We want the share of Sn replaced by In at which SiSn2Pb (Pmm2) has a lattice parameter b of 4.604 Å, with a tolerance of 0.002 Å. Each run is a PET-OMat-S calculation in UPET 0.3.1. Runs can be done at 0, 6.25, 12.5 and 25 %, and at no other setting.

At 25 %, the first run gives 4.608 Å. The result of the first run, made at the edge of the range of settings, was above the target. This leaves settings on one side only. Of these, 12.5 % is run next, with the result 4.597 Å. Settings 12.5 % and 25 % bracket the target of 4.604 Å, yet both results lie outside the tolerance, and no setting exists between them. The best available result is therefore 4.608 Å, obtained with 25 %. Drawing a straight line between the two results gives about 20.5 % as the point where the target would be reached.